To find the pressure that brings the lattice parameter c of Ru (hcp) to 4.23 Å (within 0.01 Å), a series of PW91 calculations was run in GPAW. Only the following settings can be checked: 0, 4, 8 and 16 GPa.

The first run, at 4 GPa, gives 4.28 Å.

So far the value is too high, and pressure usually shortens the lattice parameters. On that basis 16 GPa is next. Outcome: 4.23 Å.

That is within tolerance of the target, so the search stops here.